# Locating a chosen minimum direct gap among crystals that contain phosphorus

Which of 15 crystals that contain phosphorus has a minimum direct gap of 2.2 eV, within 0.2 eV? To find out, the minimum direct gap is calculated with HSE03 in the unnamed plane-wave code for one candidate at a time. Geometries were taken from an earlier relaxation with PBE.

For every candidate the mean atomic mass is known in advance. The values are given below.

```
candidate,structure,mean atomic mass (u)
Al4P3N,R3m,27
AlInP2,P3m1,51
Ga3As2P,Imm2,65
AlBP2,P3m1,25
InBPN,P3m1,43
In2AsP,R3m,84
GaPO4,P3_121,27
ScAlP2,P3m1,33
Sc2P3H3O9,P6_3/m,19
GaBP2,P3m1,36
YAlP2,P3m1,44
AlPO4,P3_121,20
AlIn2AsP2,P3m1,66
AlInP2,R3m,51
AlSb2AsP2,P3m1,68
```

In the search that follows, one guide is the trend seen earlier for crystals that contain phosphorus: where the mean atomic mass is higher, the minimum direct gap is mostly smaller.

The first candidate is AlPO4, whose minimum direct gap comes out at 7.3 eV. Since the value exceeds the target, the search moves to Ga3As2P, whose mean atomic mass of 65 u is higher. Its result is 1.3 eV. Since the value falls short of the target, the search moves to AlInP2 (P3m1), whose mean atomic mass of 51 u is lower. Its result is 2.1 eV. This crystal is the one sought, and the search ends after three runs.